Finding the biaxial strain in the (010) plane that gives NaLi2Sc3N3Cl3 (Cm) the wanted density

For NaLi2Sc3N3Cl3 (Cm), we search for the biaxial strain in the (010) plane that gives a density of 2.912 g/cm³ within 0.009 g/cm³, calculating each setting with PBEsol in the unnamed code. Keep in mind that calculations are available only at -1.2, 0, +1.2 and +2.4 %, so the answer has to be one of these settings.

At 0 %, the first calculation yields 3.020 g/cm³.

So far the result is too high. Recall that stretching a crystal usually lowers its density. Following that, we try +1.2 % next and obtain 2.963 g/cm³.

The linear estimate through the last two runs is about +2.3 %. At +2.4 %, the nearest setting available, the result is 2.906 g/cm³.

That is within the tolerance, which ends the search after three runs.